# Matching a target Young's modulus within crystals that contain nickel

This entry records a search among 10 crystals that contain nickel for a Young's modulus of 231.7 GPa, within 8.0 GPa. I run MACE-MPA-0 in MACE 0.3.16 for one candidate at a time. The volume per atom of each candidate is known from earlier calculations:

```
candidate   structure  volume per atom (Å³)
TiAl2Ni2W        Imm2                  13.3
Fe4Co3Ni         Cmmm                  11.7
Zn3Ni3Sn2        Pmm2                  14.9
NiPtSi           P3m1                  13.8
Fe3Ni7Pt2        Pmmm                  12.1
Ti4FeNiIr2       R-3m                  14.4
FeNi2            Pmmm                  11.3
MnFe2Ni9        P-3m1                  11.2
HfNiSiGe       Pmn2_1                  15.4
Ni5Pd3Si8          Pm                  13.1
```

For crystals that contain nickel, earlier results suggest that the Young's modulus is mostly lower when the volume per atom is larger. I pick the next candidate with this in mind.

My first calculation is for MnFe2Ni9. The result is 260.2 GPa. Too high, so I move to a larger volume per atom and pick Fe4Co3Ni (11.7 Å³). The result is 228.9 GPa. That matches the target of 231.7 GPa, so the search ends here after two runs.